In this exercise, the pressure is varied until the density of AlIn2Sb2As (P3m1) lies within 0.030 g/cm³ of 5.656 g/cm³. The density is calculated with SevenNet-l3i5+D3(BJ) in SevenNet 0.13.0. Keep in mind that calculations are possible at 0, 2, 4 and 6 GPa only.

At 0 GPa, the first run gives 5.156 g/cm³. So far the result is too low, and it is known that pressure raises the density. The search therefore continues with 2 GPa and obtains 5.348 g/cm³. Taking a straight line through the last two points, the target falls at about 5.2 GPa. Running at the nearest setting, 6 GPa, gives 5.670 g/cm³. Since this is within the tolerance, no further runs are needed. In total the search took three runs.